Our question is which of 16 crystals of four elements has a minimum direct gap of 4.417 eV, allowing a tolerance of 0.100 eV. We calculate the minimum direct gap with r2SCAN in the unnamed code, one candidate after another. Before we start, it helps to look at what earlier calculations tell us. The following table gives the volume per atom for each candidate.

| candidate | structure | volume per atom (Å³) |
|---|---|---|
| La2Ag2Si3O10 | I4/mmm | 11.059 |
| Al2Ga2SiO8 | C2/m | 10.081 |
| Al4As2PN | Cm | 18.509 |
| ZrHfGe2O8 | C2/m | 11.341 |
| KBi4IO6 | P6/mmm | 25.817 |
| ZnAu2SiSe4 | I-4 | 23.745 |
| ZnAlSbSe | R3m | 26.236 |
| AlGa2InSb4 | P3m1 | 30.526 |
| ScAlCu2O4 | P-3m1 | 11.307 |
| Sc3AlGaN5 | Imm2 | 10.393 |
| Zr2BiAs3S12 | Pm | 29.390 |
| MgZn2Ge3O6 | P3m1 | 15.144 |
| MgZn2CdTe4 | P-4m2 | 31.469 |
| ScAl2In3N6 | P31m | 13.534 |
| AlIn2Cu3O6 | C2/m | 12.327 |
| Zn2GaCuTe4 | I-42m | 27.933 |

For crystals of four elements, earlier results suggest that a larger volume per atom usually goes together with a smaller minimum direct gap. This gives us a useful hint about which candidate to try next.

For ZrHfGe2O8, the first candidate, the result is 2.676 eV. This is too low, so we next try a crystal with a smaller volume per atom: Al2Ga2SiO8, whose volume per atom is 10.081 Å³. It gives 4.462 eV. That is close enough to 4.417 eV, which makes this crystal the one we wanted. We needed two runs to find it.